I looked for a crystal among 14 crystals of space group I-4m2 whose volume per atom is 20.787 Å³ to within 0.500 Å³, computing one at a time with PBEsol+D3(BJ) in GPAW 26.7.0.

For all candidates the mean atomic mass is known already:

```
candidate	mean atomic mass (u)
Al2GaAs3	58.1
Al2GaP3	36.1
Mg2HgTe2Se	97.2
Al2BAsP2	33.6
AlGa2As3	65.2
AlGa2As2N	55.0
AlGa2As2P	57.9
Al3AsP2	36.3
Al2InAs2P	58.3
Al2InAs3	65.6
Cd2HgTe2Se	126.6
Al2GaAsP2	43.4
Zn2HgTe2Se	110.9
Al3Sb2As	66.6
```

The choice uses a trend from earlier results for crystals of space group I-4m2: where the mean atomic mass is higher, the volume per atom is mostly larger too.

Starting with Al2GaAs3: 22.372 Å³. Too high. A lower mean atomic mass should help, so Al2GaAsP2 (43.4 u) comes next and yields 20.821 Å³. So this one matches 20.787 Å³, and the search ends here.